# Matching a chosen net spin moment per atom within films with (001) faces

The search covers 11 films with (001) faces, looking for a net spin moment per atom of 0.69 μB give or take 0.04 μB. Each candidate is calculated in turn, with PBEsol in SIESTA. Each candidate has a known density of states near the Fermi level from earlier calculations. They are as follows.

| candidate | crystal structure | film | DOS within 0.2 eV of the Fermi level (states/eV per atom) |
|---|---|---|---|
| Al2CoRu2(001) | – | 14 Å, Co at the surface | 0.76 |
| LiFeO2(001) | I4_1/amd | 8.1 Å | 0.42 |
| CoPt(001) | P2/m | 19.4 Å | 1.12 |
| Fe2Co4Pd3(001) | – | 12 Å, Fe at the surface | 1.24 |
| Ni(001) | fcc | 5.2 Å | 1.62 |
| Mn2AlInGe2(001) | – | 12 Å, In at the surface | 0.49 |
| MnGa(001) | P2_13 | 9.4 Å | 0.79 |
| CoS2(001) | Pa-3 | 5.4 Å | 0.33 |
| Al4FeCo(001) | – | 13 Å, Fe at the surface | 0.76 |
| MnSi(001) | P2_13 | 11.2 Å | 0.59 |
| CoNiCu(001) | – | 11 Å, Ni at the surface | 1.15 |

Earlier results for films with (001) faces show that those with a higher density of states near the Fermi level mostly have a larger net spin moment per atom. This guides the choice here, though the rule is drawn from films with (001) faces only.

The search starts with Fe2Co4Pd3(001), whose net spin moment per atom comes out at 1.56 μB.

Too high. The next candidate should have a lower density of states near the Fermi level, so CoS2(001) (0.33 states/eV per atom) is tried. It gives 0.29 μB.

Joining the last two points with a straight line gives a density of states near the Fermi level near 0.62 states/eV per atom. MnSi(001), with 0.59 states/eV per atom, is nearest among the rest and gives 0.69 μB.

This is the crystal that was looked for, so the search ends here.